Here is the question. Which of these 12 crystals of the NiAs type has a Young's modulus of 167.6 GPa, within 10.0 GPa? We calculate the Young's modulus one candidate at a time, with r2SCAN in the unnamed code.

First, the known values. Earlier calculations give each candidate's mean nearest-neighbour distance, as listed here.

| candidate | mean nearest-neighbour distance (Å) |
|---|---|
| PaN | 2.4877 |
| ScSe | 2.7455 |
| InN | 2.3510 |
| LaAs | 3.1334 |
| ZrTe | 2.9312 |
| MoP | 2.4566 |
| TiAl | 2.8426 |
| PdGe | 2.5647 |
| MoC | 2.2027 |
| NiSb | 2.5832 |
| SrO | 2.5697 |
| MoAs | 2.5529 |

Here is a rule of thumb for crystals of the NiAs type. When the mean nearest-neighbour distance is larger, the Young's modulus is mostly lower. Earlier results support this, and we use it to choose. We calculate MoP first and get 375.9 GPa. The value is above the target. Next comes a crystal with a larger mean nearest-neighbour distance: TiAl, at 2.8426 Å. Its result is 138.0 GPa. The last two results define a straight line. That line reaches the target near a mean nearest-neighbour distance of 2.7946 Å. So we take ScSe, at 2.7455 Å, and get 131.0 GPa. The result for ScSe moved away from the target. That goes against the rule of thumb. So the mean nearest-neighbour distance is not all that matters. We fell short. So we pick SrO, which has a smaller mean nearest-neighbour distance of 2.5697 Å. The result is 124.0 GPa. That is a step back. SrO moved away from the target, against the trend. So the mean nearest-neighbour distance alone does not decide it. We fell short. So we pick PaN, which has a smaller mean nearest-neighbour distance of 2.4877 Å. The result is 162.7 GPa. That is close enough to the target. This crystal is the one, and it took five runs to find.